**Search for the pressure that gives ScInO3 (C2/m) the wanted maximum zone-centre phonon frequency without LO shift**

The aim is to find the pressure at which ScInO3 (C2/m) has a maximum zone-centre phonon frequency without LO shift of 676.0 cm⁻¹ (within 3.0 cm⁻¹), using PBEsol calculations carried out with VASP 6.6.1. Runs are restricted to 0, 2.5, 5 and 10 GPa.

A value of 649.0 cm⁻¹ is obtained in the first run, at 0 GPa. The first run was made at one end of the available range, and its result was too low. Only settings on one side of it therefore remain, and the next run uses 5 GPa, which gives 677.8 cm⁻¹.

That is close enough to 676.0 cm⁻¹, and the search concludes after two runs. Exactly 676.0 cm⁻¹ would correspond to about 4.69 GPa, as interpolation between the runs shows.